Target: a mean nearest-neighbour distance of 1.853 Å ± 0.001 Å for Ga2O3 (C2/m). Parameter varied: thickness of a film with (001) faces. Method: PBEsol, the unnamed code. The available settings are limited to 5.6, 11.3, 16.9 and 22.6 Å, and each run uses one of these.

First setting: 22.6 Å. Result: 1.856 Å.

The first run used an end setting of the range and its result was too high, so only settings on one side remain. The next is 16.9 Å, which gives 1.853 Å.

The value is within the tolerance, which ends the search after two runs.